At which pressure does the mean nearest-neighbour distance of Li2O (antifluorite) equal 1.977 Å, within 0.002 Å? The question is answered by rigid-ion Morse calculations in LAMMPS. Results may be obtained at 0, 2.5, 5 and 10 GPa, but not at intermediate or other settings.

The search begins at 0 GPa, where the result is 2.002 Å.

At this stage the result was too high. It is known that pressure usually brings the atoms closer together. Accordingly, the search moved to 5 GPa, where the calculated value was 1.978 Å.

As this is within the tolerance of the target value, no further runs were made. The search required two runs.